## Finding the share of In replaced by Al that gives In2SbP (Cm) a target formation energy

The task is to find the share of In replaced by Al at which In2SbP (Cm) has a formation energy of -0.168 eV/atom, to within 0.008 eV/atom. The calculations use PBE in the unnamed code. Keep in mind that runs are possible only at 0, 25, 50, 75 and 100 %.

Our first calculation is at 100 %. It gives -0.353 eV/atom. With the first run at one end of the range giving too low a value, the search can only continue toward the other end. The next step is 75 %, which yields -0.290 eV/atom. Drawing a straight line through the last two points, we expect the target at about 27 %. At 25 %, the nearest setting we can use, the result is -0.188 eV/atom. That step helped but did not reach the target, so we continue to 0 % and get -0.147 eV/atom. The target of -0.168 eV/atom falls between the results for 0 % and 25 %, but both miss it by more than the tolerance. Of the two, 25 % is closer, giving -0.188 eV/atom. Interpolating linearly between them, we would reach -0.168 eV/atom at about 13 %.